### Finding a crystal with a required density among crystals that contain cobalt

The task is to find, among 8 crystals that contain cobalt, a crystal whose density is 8.95 g/cm³, allowing a deviation of 0.30 g/cm³. We calculate the candidates one after another with PET-OMat-S in UPET. To guide the search we use the mean atomic mass, which is known for each candidate and shown in the following table.

| candidate | structure | mean atomic mass (u) |
|---|---|---|
| Co3Ni5Si3Ge | Pm | 52.26 |
| CoPt | WC type | 127.01 |
| Co7Cu | Cmm2 | 59.51 |
| TiNbAl2Co8 | P3m1 | 55.52 |
| FeCoPd2 | Cmmm | 81.90 |
| CoNi2Pt2 | R3m | 113.30 |
| CoRuSi | half-Heusler | 62.70 |
| LaYCo4Au4As4 | Pm | 110.79 |

To choose among the candidates, we can draw on earlier results for crystals that contain cobalt. In these, crystals with a higher mean atomic mass mostly have a higher density.

A first calculation is made for CoNi2Pt2. The result is 14.42 g/cm³. Because this is too high, the next run is for Co7Cu, a crystal with a lower mean atomic mass (59.51 u). It yields 9.04 g/cm³. Since the value lies within the tolerance, this is the crystal we set out to find. In total the search required two runs.